### How the biaxial strain in the (100) plane sets the in-plane stress of ZnNi2PdSb4 (P2/m)

We want to find the biaxial strain in the (100) plane at which the in-plane stress of ZnNi2PdSb4 (P2/m) reaches 4.0 GPa, within 0.4 GPa. To answer this, we run MACE-MPA-0 calculations in MACE 0.3.16. We are restricted here to a fixed set of settings, namely -3, -1.5, +1.5 and +3 %.

A first run at +1.5 % gives a value of 2.2 GPa.

The result is too low. Physics helps with the next choice here: more stretching needs more tensile stress. Following this, we move to +3 %, which gives 4.2 GPa. This meets the target: at +3 % the value is 4.2 GPa, against the target of 4.0 GPa. The search took two runs.